At what biaxial strain in the (0001) plane does MoTeSe (P-6m2) have a minimum direct gap of 0.86 eV, within 0.01 eV? This is determined by calculation, using PBEsol in ABINIT. Before these calculations, all structures had been relaxed using rev-vdW-DF2. For this study, calculations are possible at 0, +0.75, +1.5 and +2.25 % and at no other setting.

A first calculation at 0 % yields 1.06 eV.

Because the first setting was at the edge of the range and its value was too high, the remaining settings all lie in one direction. +0.75 % follows and returns 0.99 eV.

On a linear estimate the target lies at roughly +2.14 %, so the next run was at +2.25 %. It gives 0.86 eV.

This is within tolerance of the target, so the search ends after three runs.